The task is to find the share of Si replaced by As at which WSi2 (I4/mmm) has a lattice parameter c of 7.881 Å, within 0.004 Å. The runs use MACE-MPA-0 in MACE 0.3.16. Only the following settings are available: 0, 5.56, 10 and 25 %.

At 10 %, the first run gives 7.913 Å.
This is too high. One run does not show the direction. A second run at 25 % gives 7.960 Å.
The value moved away from the target. A run on the other side, at 0 %, gives 7.879 Å.
The target was 7.881 Å. This result is within the tolerance, so the search ends.
For exactly 7.881 Å, interpolation gives about 0.59 %.